For WB (Cmcm), we vary the pressure until the lattice parameter b matches 8.402 Å to within 0.007 Å, calculated with r2SCAN in GPAW 26.7.0. Runs can be carried out only at 0, 5, 10 and 20 GPa, with no intermediate settings.

At 0 GPa, the initial calculation yields 8.461 Å.

The value obtained so far is too high. It is known that pressure usually shortens the lattice parameters, so the search moves to 5 GPa and obtains 8.424 Å.

Drawing a straight line through the last two results points to about 8.0 GPa. The run at 10 GPa, closest to this, gives 8.389 Å.

The target of 8.402 Å is bracketed by the neighbouring settings 5 GPa and 10 GPa, and no setting lies in between. Of the two, 10 GPa comes closer with 8.389 Å, still outside the tolerance. Linear interpolation suggests about 8.1 GPa.